Among 12 crystals of four elements, we look for one with a mean nearest-neighbour distance of 1.4327 Å, to within 0.0300 Å. Each candidate is calculated in turn, with PET-MAD-S 1.6 in UPET. The table below gives the mean atomic mass of each candidate, which is known beforehand.

| candidate | mean atomic mass (u) |
|---|---|
| YGaH2O4 (Pm) | 28.1 |
| Al3Co2CuW2 (Pmmm) | 78.8 |
| La2MoGeN4 (P-6m2) | 62.8 |
| Mg2AlTlCl8 (Cmmm) | 47.0 |
| Nb4Al2CN (P-3m1) | 56.5 |
| TaNb2V3N6 (P31m) | 50.3 |
| Hf3Ti2NbN6 (Amm2) | 67.3 |
| Al4GaSbP4 (Cm) | 42.3 |
| CuHgSBr (Pmma) | 94.0 |
| YAl2InN4 (I-4m2) | 39.2 |
| CuAgAuSn (P3m1) | 121.8 |
| Hf2NbVN4 (Cm) | 69.6 |

For crystals of four elements, earlier results suggest a simple rule: a higher mean atomic mass mostly means a larger mean nearest-neighbour distance. We follow it here. Starting with Hf2NbVN4, we get 2.1417 Å. The value is too high. Going to a lower mean atomic mass, the next candidate is YGaH2O4 at 28.1 u, giving 1.4217 Å. This crystal meets the target, and we stop after two runs.